**Adjustment of biaxial strain in the (100) plane to obtain a prescribed mean nearest-neighbour distance for Ba4ZrHfTi2O12 (Amm2)**

The target is a mean nearest-neighbour distance of 2.1622 Å for Ba4ZrHfTi2O12 (Amm2), with an accepted deviation of 0.0004 Å. The required biaxial strain in the (100) plane is found from a series of PET-OMat-S calculations in UPET. Runs are possible at the following settings only: -2, -1, 0, +1 and +2 %.

The search is started at 0 %, where 2.1576 Å is found. The next setting is +2 %, since the value so far is too low and stretching a crystal usually moves its atoms apart. The run with +2 % returns 2.1632 Å. The target is enclosed by the runs at 0 % and +2 %. A setting between them, +1 %, is therefore chosen, and 2.1621 Å is obtained. This result is accepted as within the tolerance, and the search is concluded. If the results are interpolated, a value of exactly 2.1622 Å corresponds to a setting of about +1.09 %.